# Which of the crystals of space group P-6m2 has the mean nearest-neighbour distance I am after

I am searching 9 crystals of space group P-6m2 for a mean nearest-neighbour distance of 1.755 Å, within 0.020 Å, calculating one candidate at a time with PBEsol in GPAW.

I list the known mean atomic mass of every candidate here:

| candidate | mean atomic mass (u) |
|---|---|
| Ta6VSiC4 | 101.06 |
| VMo2N3 | 47.48 |
| Cr2SbTe | 88.34 |
| NbCo6W | 78.79 |
| TaNbP2 | 83.95 |
| Ti6VSiC4 | 34.52 |
| InNi3CuAg | 77.05 |
| TiGeO4 | 30.75 |
| RhRu5 | 101.38 |

Among crystals of space group P-6m2, a higher mean atomic mass has mostly gone with a larger mean nearest-neighbour distance in earlier results, so I let that guide the choice.

The first candidate is NbCo6W, and its mean nearest-neighbour distance comes out as 2.460 Å. Too high. I moved to TiGeO4, whose mean atomic mass is lower (30.75 u), and got 1.761 Å. This is within tolerance, so the search ends here after two runs.